Picking out one of the crystals with the rock-salt structure by its mean nearest-neighbour distance

Here 10 crystals with the rock-salt structure are screened for a mean nearest-neighbour distance of 2.9669 Å, with a tolerance of 0.0300 Å, by calculating one candidate after the other with PBEsol+SOC in VASP.

Below are the candidates together with their mean atomic mass, which is known already.

```
candidate,mean atomic mass (u)
SnSe,98.8
CdSe,95.7
GeSe,75.8
PbTe,167.4
KF,29.0
HfC,95.3
TaC,96.5
InTe,121.2
ZrC,51.6
AgF,63.4
```

For crystals with the rock-salt structure, earlier results show that the mean nearest-neighbour distance is mostly larger where the mean atomic mass is higher, so the search follows that trend. The first candidate is KF, and its mean nearest-neighbour distance comes out at 2.6539 Å. The value falls short, so the next choice is AgF, whose mean atomic mass of 63.4 u is higher. Its result is 2.4398 Å. For AgF the value went the wrong way despite the rule of thumb, which shows that the mean atomic mass alone does not decide the outcome. Even so, the search goes on. As the result lies below the target, the search continues with InTe, where the mean atomic mass is higher at 121.2 u, and obtains 3.0823 Å. A straight line through the last two results puts the target at a mean atomic mass of about 110.8 u. Of the remaining candidates, SnSe comes closest at 98.8 u, and it gives 2.9731 Å. This crystal fits the requirement, so no further candidates need to be checked.